Here we search among 13 crystals that contain sulfur for one with a shear modulus of 25.0 GPa, within 0.8 GPa. Each candidate is calculated in turn with r2SCAN+D3(BJ) in the unnamed plane-wave code. Earlier calculations provide the volume per atom of every candidate. We collect them in the following table.

```
candidate     structure  volume per atom (Å³)
BiSb3Se4S2           Pm                 26.95
SiS2          CdI2 type                 18.11
SnSeS              P3m1                 24.62
MoS2           P6_3/mmc                 17.90
Hg3Sb2S2Cl8        C2/m                 26.59
ZrHf2Se2S4         C2/m                 23.57
GeSeS              P3m1                 21.28
Al4TeSeS2          P3m1                 24.73
NiS2             P6_3mc                 16.11
Sb2Se2S            R-3m                 26.11
Zn2Hg2TeSe2S        R3m                 26.21
Sn4TeS7            Fmm2                 27.39
Bi2Sb2S3           R-3m                 27.63
```

To choose the next candidate, we rely on a trend seen in earlier results for crystals that contain sulfur: a larger volume per atom mostly comes with a lower shear modulus. Starting with Sb2Se2S, we get 22.3 GPa. Since this falls short, the next candidate should have a smaller volume per atom. We take Al4TeSeS2, with 24.73 Å³, and get 19.1 GPa. With Al4TeSeS2, the result went away from the target, contrary to the rule of thumb. Clearly the volume per atom is not the whole story, but we continue. To bring the result up, we choose GeSeS, whose volume per atom is smaller at 21.28 Å³. The calculation gives 24.6 GPa. With 24.6 GPa, GeSeS meets the target of 25.0 GPa, and the search ends after three runs.